Solving for the biaxial strain in the (001) plane at which TiO2 (I4_1/amd) reaches a target volume per atom

We seek the biaxial strain in the (001) plane at which TiO2 (I4_1/amd) has a volume per atom of 11.24 Å³, within 0.02 Å³. The calculations use PBEsol in the unnamed code. We can run the calculation at -3, -1.5, 0, +1.5 and +3 %, and at no other setting.

The first run is at 0 %. It gives 11.31 Å³. The value so far is too high. We know that stretching a crystal usually gives it more volume. The next setting is therefore -1.5 %. It gives 11.24 Å³. This matches the target of 11.24 Å³ within the tolerance. The search ends after two runs.